Target: an elastic constant C11 of 106.53 GPa, within 8.00 GPa. The candidates are 8 crystals that contain aluminium. Their elastic constant C11 is calculated one by one with PBE in the unnamed code.

Earlier calculations give the formation energy of each candidate. The table lists them.

| candidate | formation energy (eV/atom) |
|---|---|
| LaAl2GaO6 (R3) | -2.687 |
| TaAl2Ni (I4/mmm) | -0.062 |
| Mg6Zn2AlN (P4/mmm) | 0.199 |
| Al2O3 (R-3) | -2.918 |
| Y2ScAlN4 (I4/mmm) | -1.342 |
| TaAl3 (I4/mmm) | -0.320 |
| AlNi6Sn2 (P-62m) | -0.178 |
| Hf2AlCuO6 (R3) | -2.678 |

Earlier results cover crystals that contain aluminium. In them, a lower elastic constant C11 usually accompanies a higher formation energy. That trend guides which candidate comes next. The search starts with LaAl2GaO6. The result is 312.72 GPa. The result is above the target. So a crystal with a higher formation energy comes next: AlNi6Sn2, at -0.178 eV/atom. It yields 217.64 GPa. The result is too high. Next comes Mg6Zn2AlN, with a higher formation energy of 0.199 eV/atom. Its value is 80.38 GPa. A straight line through the last two results puts the target at a formation energy of about 0.127 eV/atom. Of the remaining candidates, TaAl2Ni comes nearest, at -0.062 eV/atom. It gives 196.80 GPa. After four runs, the search stops. The wanted crystal should have a formation energy from -0.062 eV/atom to 0.199 eV/atom. That follows from the results and the rule used so far. No candidate left to try lies in this interval. The closest result is that of Mg6Zn2AlN, with 80.38 GPa.